The aim is to find the pressure at which Tl3AsS3 (R3m) reaches a lattice parameter a of 9.29 Å, to within 0.03 Å. We use r2SCAN calculations, run in GPAW 26.7.0. The workflow supports runs at 0, 2, 4 and 6 GPa and at no other settings.

To begin with, we calculate at 0 GPa and get 9.67 Å. With the value too high at this point, the physics helps: pressure usually shortens the lattice parameters. Following that, the next setting is 4 GPa, which gave 9.28 Å. With that, the result is within the tolerance and the search is done. For reference, interpolation between the runs gives about 3.90 GPa for exactly 9.29 Å.